We seek the pressure at which the minimum direct gap of PbF2 (fluorite) equals 4.946 eV to within 0.006 eV. The calculations use r2SCAN as implemented in GPAW 26.7.0. Runs are limited to 0, 5, 10, 15 and 20 GPa, and no intermediate settings are available.

At 0 GPa, the starting point, the result is 5.004 eV. A value that is too high at the outermost setting leaves only one direction for the search. The next run therefore used 10 GPa, and the value obtained was 4.943 eV.

The deviation from the target is now within the tolerance. In all, two runs were made. An interpolation between the runs places the exact value of 4.946 eV at about 9.51 GPa.